For 8 films with (001) faces, the question is which one reaches an electron affinity of 2.187 eV within 0.200 eV. One candidate after another is calculated with optB88-vdW, using SIESTA. The calculations start from structures previously relaxed with PBE. Each candidate's band gap, from earlier calculations, appears in the table below.

```
candidate,crystal structure,film,band gap (eV)
HfTiO4(001),C2/m,19.5 Å,2.96
Rb2KI3(001),–,"11 Å, Rb at the surface",4.14
Cs2KI3(001),–,"11 Å, Cs at the surface",4.26
KI(001),–,"11 Å, K at the surface",4.11
KNa2I3(001),–,"11 Å, Na at the surface",3.46
ScN(001),rock salt,4.5 Å,0.55
ZnSnO3(001),C2/m,6.0 Å,1.82
ZrGeO4(001),I4_1/a,5.3 Å,3.37
```

For films with (001) faces, earlier results indicate that the electron affinity is mostly smaller where the band gap is larger. This trend guides the choice.

1. The first candidate is Rb2KI3(001), with a calculated electron affinity of 1.156 eV.
2. A smaller band gap is needed after this low result, and KNa2I3(001), at 3.46 eV, is calculated next, giving 2.516 eV.
3. Too high a result leads to KI(001), a candidate with a larger band gap (4.11 eV). The calculation gives 1.415 eV.

The search ended without a match. Based on the results gathered and the rule that guided the search, the wanted crystal was expected to have a band gap between 3.46 eV and 4.11 eV, yet none of the untried candidates fell within that range. The closest result was that of KNa2I3(001), at 2.516 eV.